This brief seeks the share of Ge replaced by Si that brings the volume per atom of GeSn (I-4m2) to 26.592 Å³ within 0.100 Å³, using PBEsol in VASP 6.6.1. Only the following settings can be calculated: 0, 33.3, 66.7 and 100 %.

The search starts at 66.7 %, which gives 27.329 Å³. This lies above the target, and one point gives no direction. A second run at 0 % returns 28.606 Å³. The last step increased the distance from the target. A run at 100 %, on the other side, gives 26.645 Å³. The result is close enough to the target, and no further runs are needed.

All runs described above are listed below in the order in which they were carried out.

| share replaced (%) | volume per atom (Å³) |
|---|---|
| 66.7 | 27.329 |
| 0 | 28.606 |
| 100 | 26.645 |